Which of 14 crystals of four elements has a volume per atom of 15.79 Å³, within 0.80 Å³? Candidates are calculated one after another with PET-OMat-S+D3(BJ) in UPET.

Known values of the mean atomic mass for all candidates are as follows.

| candidate | structure | mean atomic mass (u) |
|---|---|---|
| GaB5P3N3 | Amm2 | 22 |
| InBi2SbTe6 | Cm | 142 |
| ScSb3Te2Se4 | Cm | 98 |
| ZrHf3Si4S4 | I4mm | 72 |
| Hg4Te2SeS | Pm | 146 |
| AlGa2SbAs2 | I-4m2 | 73 |
| ZrSnSe2S2 | Pm | 72 |
| BaTi2PbO6 | Amm2 | 54 |
| Ag2BiAsS4 | C2/m | 78 |
| W3MoSe4S4 | P3m1 | 91 |
| AlGaInSb3 | Imm2 | 96 |
| MgHf2ZnO6 | R3 | 54 |
| CdHgSeS | P3m1 | 106 |
| Cs4ZrHfI12 | R-3m | 129 |

Earlier results for crystals of four elements show that those with a higher mean atomic mass mostly have a larger volume per atom. This is used to guide the choice of candidates. A volume per atom of 11.51 Å³ is obtained for MgHf2ZnO6, the first candidate. Too low. A higher mean atomic mass is chosen next, that of ZrHf3Si4S4 (72 u), which yields 16.26 Å³. The crystal sought is thus identified after two runs.